Which of 11 crystals of space group P6_3/mmc has a density of 9.8 g/cm³, within 0.4 g/cm³, is determined by calculating the density of one candidate at a time with PBEsol in SIESTA.

For each candidate, the mean atomic mass is known in advance. The values are as follows.

| candidate | mean atomic mass (u) |
|---|---|
| Ti3Ag | 63 |
| AgBiO2 | 87 |
| YOs2 | 156 |
| Na2MgSn | 47 |
| WN2 | 71 |
| Li2AgP | 38 |
| AlP | 29 |
| ZnO | 41 |
| WP2 | 82 |
| SrMnO3 | 38 |
| TiHI | 59 |

For crystals of space group P6_3/mmc, earlier results indicate that the density is mostly higher where the mean atomic mass is higher. This trend is used to select the next candidate.

The search begins with AlP, which gives 2.4 g/cm³. This is below the target, so a crystal with a higher mean atomic mass is taken next: AgBiO2, with a mean atomic mass of 87 u. It gives 7.8 g/cm³. The result is too low. The next candidate therefore has a higher mean atomic mass: YOs2, at 156 u, which gives 14.7 g/cm³. With a target of 9.8 g/cm³, the search yields no match after three runs. The results and the guiding rule indicate a mean atomic mass between 87 u and 156 u for the wanted crystal, but the untried candidates all lie outside this interval. The result nearest to it was that of AgBiO2, 7.8 g/cm³.